We look among 10 crystals of four elements for one with a band gap of 1.935 eV, within 0.200 eV. The band gap is calculated with AM05 in SIESTA 5.4.2, one candidate after another.

For each candidate, the formation energy is already known from earlier calculations, and we list it below.

```
candidate,formation energy (eV/atom)
Mg3Hg4Se5S2 (R3m),-0.70
KNaTiO3 (C2/c),-2.53
CsMg4As2P (P4/mmm),-0.66
YScAl2O6 (R32),-3.38
Ba2NbFeO6 (P4/mmm),-2.63
CsSnBr2Cl (Pmmm),-1.44
InCd2AgSe4 (I-42m),-0.44
Na4SiGeO6 (Cm),-2.05
LaB2ClO4 (P-1),-2.75
MgZn2Hg2O5 (C2/m),-1.16
```

To guide the choice, we rely on earlier results for crystals of four elements: in these, a higher formation energy is mostly found together with a smaller band gap. For CsMg4As2P, the first candidate, the calculation yields 1.401 eV. To raise the value, the next candidate is MgZn2Hg2O5, with a lower formation energy, namely −1.16 eV/atom. Its result is 0.000 eV. Contrary to the rule of thumb, MgZn2Hg2O5 takes us further from the target. The formation energy evidently does not decide the matter alone, and we continue. We are below the target, so a crystal with a lower formation energy comes next. For Na4SiGeO6, with −2.05 eV/atom, the value is 3.313 eV. If the value changed linearly with the formation energy, the target would lie at about −1.68 eV/atom. Of the candidates still open, CsSnBr2Cl (−1.44 eV/atom) is the closest, and it gives 1.863 eV. The result agrees with the target within the tolerance, so the search ends with this crystal.